At what pressure does the mean nearest-neighbour distance of TaVO5 (Cmcm) reach 1.8095 Å within 0.0010 Å? Runs with r2SCAN in VASP settle this. Calculations are available only at 0, 2, 4 and 6 GPa, so the answer must be chosen from these settings.

At 4 GPa, the starting point, the result is 1.7942 Å.

Because pressure usually brings the atoms closer together, a value that is too low calls for a move to 0 GPa. That setting gives 1.8101 Å. With this result inside the tolerance, the search stops.